Aim: find the share of Sn replaced by Si at which Li2SnF6 (P321) has a band gap of 6.90 eV, within 0.09 eV. Method: r2SCAN, run in the unnamed code. The choice is restricted to 0, 33.3, 66.7 and 100 %.

At 0 %, the first calculation gives 6.44 eV. Since the first run sat at the edge of the available settings and its value was too low, the remaining settings all lie on one side. Of these, 66.7 % is tried next and gives 7.08 eV. A straight line through the two latest points meets the target at roughly 48 %. Next is 33.3 %, the nearest available, giving 6.61 eV. The results for 33.3 % and 66.7 % lie on either side of 6.90 eV. These are adjacent settings, so there is nothing left to try, and neither is within the tolerance. Of the two, 66.7 % comes closer with 7.08 eV. Interpolating linearly gives about 54 % for the target.